Which value of the biaxial strain in the (001) plane gives AlAs (zinc blende) the wanted band gap

This section finds the biaxial strain in the (001) plane that gives AlAs (zinc blende) a band gap of 1.824 eV, within 0.010 eV. All runs used r2SCAN as implemented in GPAW. Only 0, +0.75, +1.5 and +2.25 % are available as settings for the runs.

The run at +1.5 % gives 1.649 eV. The value is too low, and one run does not show which way to go. A run at +2.25 % gives 1.570 eV. A straight line through the last two runs points to about −0.16 %. The run at 0 %, the nearest setting, gives 1.820 eV. The target was 1.824 eV, and this result is within the tolerance. The search ended after three runs.

The following table gives every run, in the order in which it was carried out.

```
strain (%),band gap (eV)
1.5,1.649
2.25,1.570
0,1.820
```